Which of 12 crystals of two elements comes to a density of 6.1 g/cm³, within 0.3 g/cm³, is found by calculating the candidates one after another with PET-OMat-S in UPET 0.3.1. Each candidate comes with a known mean atomic mass, as listed here.

| candidate | structure | mean atomic mass (u) |
|---|---|---|
| HfC | WC type | 95 |
| CdO | CsCl type | 64 |
| PtGe | P2_13 | 134 |
| CoMo3 | P4/mmm | 87 |
| Ti2Al3 | R-3m | 35 |
| Co6W | I4/mmm | 77 |
| CoN | zinc blende | 36 |
| Fe4N | Pm-3m | 47 |
| SrAu5 | P6/mmm | 179 |
| AgIr | P4/mmm | 150 |
| AgRu3 | Cu3Au type | 103 |
| Mn3Zn | I4/mmm | 58 |

Earlier results for crystals of two elements show that those with a higher mean atomic mass mostly have a higher density as well. This trend guides the choice among the candidates.

Starting with HfC, we find a density of 12.0 g/cm³.

Too high, so we move to a lower mean atomic mass. The choice is Ti2Al3, whose mean atomic mass is 35 u, and its result is 3.5 g/cm³.

A linear estimate from the two latest results suggests a mean atomic mass of roughly 53 u. Among those not yet tried, Mn3Zn is nearest, with 58 u. Its result is 7.7 g/cm³.

Following a straight line through the latest pair of results gives a mean atomic mass of about 49 u. At 47 u, Fe4N is the closest candidate left, and it gives 7.3 g/cm³.

The result is above the target. Turning to a crystal with a lower mean atomic mass, we pick CoN (36 u) and get 6.3 g/cm³.

The target of 6.1 g/cm³ has now been reached closely enough, and this crystal ends the search after five runs.